### Li2AuBi (F-43m): solving for the pressure at a wanted volume per atom

For Li2AuBi (F-43m), I searched for the pressure that gives a volume per atom of 18.92 Å³ within 0.10 Å³, using PBE in CP2K 2026.2. Only 0, 2.5, 5 and 7.5 GPa can be run, and nothing in between.

A first run at 0 GPa yields 19.76 Å³.

Current result: too high. Pressure lowers the volume per atom, so the correction points one way, and 5 GPa is the next run. It gives 18.19 Å³.

From a linear estimate the target lies at about 2.7 GPa, so next is 2.5 GPa, the closest available. It gives 18.88 Å³.

That meets the target: 2.5 GPa gives 18.88 Å³, after three runs.